Selecting among films with (100) faces that contain oxygen by ionisation energy

The aim is to identify one of 15 films with (100) faces that contain oxygen with an ionisation energy of 6.910 eV, accurate to 0.090 eV, and WC calculations in SIESTA are carried out candidate by candidate. Before these calculations, all structures were relaxed using PBEsol.

Earlier calculations provide the band gap for every candidate, as summarised below.

```
candidate       crystal structure                     film  band gap (eV)
GaPO4(100)                    I-4                    7.4 Å           3.19
MgSiO3(100)                  C2/m                   20.7 Å           3.19
HfO2(100)                  Pca2_1                   10.4 Å           4.06
HfTiO4(100)                  C2/m                    5.1 Å           2.64
MgGeO3(100)                  C2/m                   21.3 Å           1.93
SrHf2PbO6(100)              I-42m                    8.6 Å           2.90
Y10S2O13(100)                   –   11 Å, S at the surface           2.17
Y10Se2O13(100)                  –  11 Å, Se at the surface           1.22
LiSiNO(100)                Pca2_1                    7.8 Å           3.56
MgZn2O3(100)               Cmc2_1                    4.9 Å           2.46
TaCrO4(100)                Pmn2_1                    6.1 Å           0.40
Y2O3(100)                       –   11 Å, O at the surface           3.65
Al2O3(100)                   C2/m                   22.9 Å           4.21
Ca4As2O(100)               I4/mmm                    9.0 Å           1.11
TiCrO4(100)                Pmn2_1                    5.8 Å           0.27
```

Earlier results for films with (100) faces that contain oxygen point to a common trend: where the band gap is larger, the ionisation energy is mostly higher as well. This relation guided the choice of candidates.

1. The first candidate is MgZn2O3(100), whose ionisation energy comes out as 6.320 eV.
2. Since the target is undershot, the next candidate is SrHf2PbO6(100), whose band gap is larger at 2.90 eV, and it returns 5.558 eV.
3. That SrHf2PbO6(100) moves the result away from the target shows the limits of the rule of thumb, since the band gap is not all that counts. As the result falls short of the target, the search turns to a crystal with a larger band gap, namely Al2O3(100) (4.21 eV), and obtains 6.900 eV.

As this result meets the target within the tolerance, this crystal is the one being looked for, and the search was complete after three runs.